**Finding the biaxial strain in the (010) plane that gives a target in-plane stress for WMo3N2 (C2/m)**

Target: in-plane stress of WMo3N2 (C2/m) equal to -13.5 GPa within 1.0 GPa, varying biaxial strain in the (010) plane. Method LDA, code VASP 6.6.1. Only -2, -1, +1 and +2 % can be run, and nothing in between.

I began at +1 % and got 6.0 GPa. The last value is too high, and more stretching needs more tensile stress. The next setting is therefore -2 %, with a result of -14.1 GPa.

That is within the tolerance of the target, so the search stops here after two runs. The exact value -13.5 GPa lies at about -1.91 %, by interpolation between runs.